Matching a required formation energy within crystals of four elements

I ask which of 12 crystals of four elements has a formation energy of -2.6494 eV/atom, within 0.0900 eV/atom, and calculate the formation energy for one candidate at a time with revPBE in SIESTA 5.4.2.

The following table collects the mean nearest-neighbour distances of the candidates, taken from earlier calculations.

| candidate | structure | mean nearest-neighbour distance (Å) |
|---|---|---|
| SrTi2PbO6 | Amm2 | 2.009 |
| Li2HfWO6 | P4/m | 2.040 |
| ZrV3Si2Ge2 | Pm | 2.519 |
| Mg3ZnCd2O6 | C2/m | 2.169 |
| ZrTi2PdSi4 | Pm | 2.502 |
| PdPt3Si3Ge | Pm | 2.474 |
| VCoNi3Mo | C2 | 2.548 |
| Zn5Te2Se2S | R3m | 2.508 |
| Ge2Sn2Te3Se | Cm | 2.900 |
| BeCd2HgS4 | Pm | 2.364 |
| Al3AsPN | P3m1 | 2.179 |
| ZrHf3Si2Ge2 | Pm | 2.641 |

I choose candidates with the help of earlier results for crystals of four elements: in these, the mean nearest-neighbour distance and the formation energy mostly rise together, so a larger mean nearest-neighbour distance points to a higher formation energy. A first calculation, for Mg3ZnCd2O6, gives a formation energy of -1.7835 eV/atom. To bring the value down I take SrTi2PbO6, whose mean nearest-neighbour distance of 2.009 Å is smaller. It yields -2.7023 eV/atom. So this is the crystal the search was meant to find.